### Searching crystals that contain boron for a target formation energy

The aim is to find, among 14 crystals that contain boron, one with a formation energy of −0.254 eV/atom to within 0.050 eV/atom. I compute the formation energy for one candidate at a time using PBEsol in Quantum ESPRESSO. The mean atomic mass is already known for every candidate and is listed below.

```
candidate  structure  mean atomic mass (u)
Ga4InBN6        P3m1                 40.71
GaIn6BN8       P-42m                 55.09
Zr2MnMoB8       Pmmm                 34.98
Ta2MoB6         R-3m                 58.08
CuBS2          I-42d                 34.62
CoPdB2        Pmn2_1                 46.74
AlB2PN2        I-4m2                 17.93
GaInBN3         P3m1                 39.56
InBN2          I-42d                 38.41
Al2In3BN6         Cm                 41.11
Y2ScBN4           Cm                 36.20
CoNi2PtB2       Fmm2                 65.50
InB2P3         I-4m2                 38.23
SrYTiB2O7         R3                 29.83
```

Among crystals that contain boron, a higher mean atomic mass has mostly gone with a higher formation energy in earlier results, and I rely on this to choose among the candidates.

Ga4InBN6 is calculated first and gives −0.375 eV/atom. Since the value is too low, the next candidate should have a higher mean atomic mass. I take Al2In3BN6 (41.11 u), which yields −0.417 eV/atom. The value for Al2In3BN6 runs against the expected trend, so I cannot rely on the mean atomic mass alone. With the result below the target, I move to CoPdB2, whose mean atomic mass of 46.74 u is higher. The calculation gives −0.225 eV/atom. I therefore take this crystal as the one I was looking for, since its result meets the target within the tolerance. In total I made three runs.